To find which of 9 films with (0001) faces reached an ionisation energy of 5.601 eV, within 0.200 eV, candidates were calculated singly with r2SCAN in VASP 6.6.1. The structures used here had first been relaxed with PBEsol.

Previous calculations supplied the starting point, namely the band gap of each candidate, listed here.

| candidate | crystal structure | film | band gap (eV) |
|---|---|---|---|
| Ge15As2N18(0001) | – | 8 Å, As at the surface | 1.2 |
| Na3P(0001) | P6_3/mmc | 17.5 Å | 0.9 |
| SiO2(0001) | P3_221 | 7.3 Å | 4.2 |
| Al2O3(0001) | R-3c | 6.5 Å | 5.9 |
| CaMg2Sb2(0001) | P-3m1 | 7.5 Å | 1.8 |
| B6As(0001) | R-3m | 7.9 Å | 1.5 |
| GdCl3(0001) | P6_3/m | 8.1 Å | 4.0 |
| Ba9GaIn2N9(0001) | – | 8 Å, In at the surface | 0.9 |
| Y2O3(0001) | P-3m1 | 5.8 Å | 4.6 |

Previous calculations on films with (0001) faces had shown a tendency for the ionisation energy to be higher when the band gap was larger. That tendency guided which candidate came next.

Na3P(0001) was calculated first. Its ionisation energy came to 2.689 eV. Since the value was below the target, GdCl3(0001) was tried next, with a larger band gap of 4.0 eV. The result was 8.488 eV. Too high, and the search moved to a smaller band gap, choosing B6As(0001) (1.5 eV), which gave 5.697 eV. That was close enough to 5.601 eV, so this crystal was the one the search had been looking for. It took three runs.